A search over the strain along [100] under uniaxial stress for a wanted mean nearest-neighbour distance of ThGeSe (I4/mmm)

We look for the strain along [100] under uniaxial stress that brings the mean nearest-neighbour distance of ThGeSe (I4/mmm) to 2.929 Å within 0.002 Å, calculating with PBEsol in the unnamed plane-wave code. We can perform runs at -2.4, -1.2, 0, +1.2 and +2.4 %, but at no other settings.

A first calculation at 0 % returns 2.938 Å. Because stretching a crystal usually moves its atoms apart, a result that is too high tells us which side to search next. The protocol takes -2.4 % and obtains 2.920 Å. The last two runs, joined by a straight line, point to roughly -1.2 %. The closest setting that can be used is -1.2 %, and it yields 2.929 Å. With this the target of 2.929 Å is met within the tolerance, and the search is complete.